We look for the share of Ca replaced by Mg at which the mean nearest-neighbour distance of CaO (rock salt) reaches 2.1574 Å within 0.0200 Å, and answer this with rigid-ion Morse calculations in LAMMPS. Calculations are possible at 0, 25, 50, 75 and 100 % and at no intermediate or further settings.

A first calculation at 100 % gives 2.1201 Å. A first result below the target at the outermost setting leaves only one direction open. The search therefore turns to 50 % and finds 2.2875 Å.

The runs at 50 % and 100 % enclose the target. A run at 75 %, between them, yields 2.2173 Å. Neither 75 % nor 100 % gives a result within the tolerance, although the target of 2.1574 Å lies between them and no setting exists in between. The nearest result belongs to 100 %, with 2.1201 Å, and a straight line through both results meets the target at approximately 90 %.

All runs discussed above appear below, listed in the order in which they ran.

\begin{tabular}{lr}
\hline
share replaced (\%) & mean nearest-neighbour distance (Å) \\
\hline
100 & 2.1201 \\
50 & 2.2875 \\
75 & 2.2173 \\
\hline
\end{tabular}